For TiNbRu2 (P4/mmm), the question is which shear strain between [110] and [001] gives a mean nearest-neighbour distance of 2.6808 Å, within 0.0020 Å. Calculations with PBE, run in GPAW 26.7.0, are used to answer it. Calculations are available only at the following settings: 0, +1.2, +2.4 and +3.6 %.

A first calculation at +1.2 % yields 2.6673 Å. The value is below the target. One run alone does not show the direction, so we try +2.4 % next and obtain 2.6525 Å. A straight line through the last two runs reaches the target at about +0.1 %. The nearest available setting is 0 %, which gives 2.6821 Å. Since this lies within the tolerance, the search is finished.